Among 12 crystals of space group R-3m, one with a maximum zone-centre phonon frequency without LO shift of 662.57 cm⁻¹, within 20.00 cm⁻¹, was sought. Candidates were calculated one after another with MACE-MPA-0+D3(BJ), using MACE.

Below, the already known mean atomic mass is listed for every candidate.

```
candidate   mean atomic mass (u)
La2GeBr2                   102.1
CaZn3O4                     37.5
YSc2In2N5                   47.8
Hf5SiN8                     73.8
Zr3HfO8                     48.3
Bi2Se3                     131.0
SiC5N8                      14.3
Bi2S3                      102.8
Zn2AlGa3O8                  35.4
GaCuS2                      49.3
Cu3AgO2                     55.1
HfIN                       106.5
```

In earlier results for crystals of space group R-3m, those with a higher mean atomic mass tended to have a lower maximum zone-centre phonon frequency without LO shift. Candidates were chosen with this in mind.

The first candidate was YSc2In2N5, whose maximum zone-centre phonon frequency without LO shift came out as 551.35 cm⁻¹. Since the value fell short of the target, the next candidate was Zn2AlGa3O8, with a lower mean atomic mass of 35.4 u. Its result was 679.03 cm⁻¹. The target was reached by Zn2AlGa3O8, at 679.03 cm⁻¹.